### Data for WSiGe (Ibam): volume per atom against strain along [010] under uniaxial stress

For WSiGe (Ibam), the strain along [010] under uniaxial stress is to be found at which the volume per atom equals 14.021 Å³ to within 0.030 Å³. The question is answered by calculations with r2SCAN, using VASP. No settings other than -2.4, -1.2, 0, +1.2 and +2.4 % were considered in the calculations.

At 0 %, the first run yields 14.245 Å³.

The next run used -1.2 %, which gave 14.121 Å³. This setting was chosen on the side indicated by physics, since stretching a crystal usually gives it more volume and the preceding value was too high.

By a linear estimate from the last two runs, the target lies at about -2.2 %. The run is made at the nearest available setting, -2.4 %, and gives 14.001 Å³.

The target 14.021 Å³ is thereby reached within the tolerance, and no further runs were made.